We want to find the pressure at which PtMo3 (Pm-3n) has a density of 13.16 g/cm³, to within 0.04 g/cm³. The calculations are done with PBEsol in GPAW. For this question, only the settings 0, 5, 10 and 20 GPa are open to us in the runs.

Run 1 is made at 10 GPa. Result: 13.62 g/cm³.

Known from physics: pressure raises the density. With the current value too high, the search moves to 0 GPa and obtains 13.18 g/cm³. With this, the target of 13.16 g/cm³ is met within the tolerance, and the search stops.